For ReMoS4 (P-3m1), runs with PBE+D3(BJ) in GPAW were used to locate the pressure that gives a lattice parameter c of 23.4427 Å ± 0.0200 Å. The search is restricted to the computed settings, namely 0, 0.5, 1 and 2 GPa.

The run at 1 GPa, the first of the series, gives 23.6368 Å. As pressure usually shortens the lattice parameters, and the value obtained so far was too high, the search continued with 2 GPa. The result was 23.4410 Å. This meets the target: at 2 GPa, the value is 23.4410 Å. By interpolation between runs, the setting for exactly 23.4427 Å is about 1.991 GPa.